Biaxial strain in the (001) plane needed to reach a target minimum direct gap in PbTiO3 (P4mm)

At which biaxial strain in the (001) plane does the minimum direct gap of PbTiO3 (P4mm) reach 3.50 eV, within 0.02 eV? This is answered here by calculations with G0W0@PBEsol in VASP. Before these calculations, the structures had been relaxed with another method, PBEsol. The runs were limited to 0, +0.75, +1.5 and +2.25 %, and any answer has to be chosen from among these settings.

The search starts at 0 %, and the value there is 3.97 eV.

The search began at one boundary of the settings, where the value proved too high. Moving to the only side left, it tries +1.5 % and finds 3.63 eV.

The last two results, joined by a straight line, reach the target at about +2.07 %. Taking the nearest available setting, +2.25 %, gives 3.51 eV.

That result is close enough to the target of 3.50 eV, and no further runs are needed.

All runs discussed so far are collected in the following table, in the order they were made.

```json
[
  {"strain (%)": 0, "minimum direct gap (eV)": 3.97},
  {"strain (%)": 1.5, "minimum direct gap (eV)": 3.63},
  {"strain (%)": 2.25, "minimum direct gap (eV)": 3.51}
]
```